### Search among crystals of three elements for a given Debye temperature

The question is which of 11 crystals of three elements has a Debye temperature of 222.0 K, within 10.0 K. The Debye temperature is calculated with CHGNet 0.3.0 in the chgnet package, one candidate after the other. Candidates and their known mean atomic mass:

```
candidate           mean atomic mass (u)
VWO5 (Pmn2_1)                      44.97
Mg3NiO4 (Pm-3m)                    24.45
Al2CuO4 (spinel)                   25.93
MnCO3 (R-3c)                       22.99
Ga2BAs3 (P3m1)                     62.50
TaSbO4 (Cmmm)                      61.12
Ga2MoO6 (P4_2/mnm)                 36.82
Mg2Cd3S5 (I-4m2)                   54.61
Zn2SeS (P-4m2)                     60.45
TiTaO4 (R-3m)                      48.80
KNaH2 (P4/mmm)                     16.03
```

In earlier results for crystals of three elements, the mean atomic mass and the Debye temperature mostly move in opposite directions. A higher mean atomic mass points to a lower Debye temperature. This guides the search.

Candidate 1 is MnCO3, with a result of 355.8 K. Too high. We pick a candidate with a higher mean atomic mass, VWO5 (44.97 u). The result is 345.4 K. The result is above the target. Next is Zn2SeS, whose mean atomic mass is higher, at 60.45 u. It gives 245.0 K. This is too high. So a crystal with a higher mean atomic mass is next: Ga2BAs3, with 62.50 u. It gives 215.1 K. This crystal is the match. The search took four runs.